### Searching crystals of space group Cm for a given minimum direct gap

Let's find a crystal among 13 crystals of space group Cm whose minimum direct gap is 1.704 eV, within 0.100 eV. We run VASP with PBEsol on one candidate at a time.

Each candidate's mean nearest-neighbour distance is already known from earlier calculations, and the table collects them:

```
candidate    mean nearest-neighbour distance (Å)
Mg6TeSe2S3                                2.4947
Ga5Sb2AsP2                                2.4309
Al2AsN                                    2.0809
BaSrHN                                    2.6143
Al2Ga3BN6                                 1.7960
Mg3SeS2                                   2.4636
MgCd3Te4                                  2.8001
Zn3SnO4                                   1.9924
MgPb4SeS4                                 2.7890
LaP3O8                                    1.6616
Li2HgSiTe3S                               2.4207
Cd3Te2Se                                  2.7243
Mg4CdO5                                   1.9938
```

Earlier results give a useful rule for crystals of space group Cm: where the mean nearest-neighbour distance is larger, the minimum direct gap is mostly smaller. We let this guide the choice.

1. Starting with Cd3Te2Se, the minimum direct gap is 0.473 eV.
2. This is below the target. The next crystal is Li2HgSiTe3S, whose mean nearest-neighbour distance of 2.4207 Å is smaller. It gives 0.712 eV.
3. With the value below the target, Mg4CdO5 is tried next for its smaller mean nearest-neighbour distance of 1.9938 Å. The result is 1.906 eV.
4. From the last two results, a straight line says we need a mean nearest-neighbour distance of roughly 2.0660 Å. Among the remaining crystals, Al2AsN is nearest with 2.0809 Å. Its result is 1.649 eV.

This result is close enough to 1.704 eV, which makes it the crystal we were after.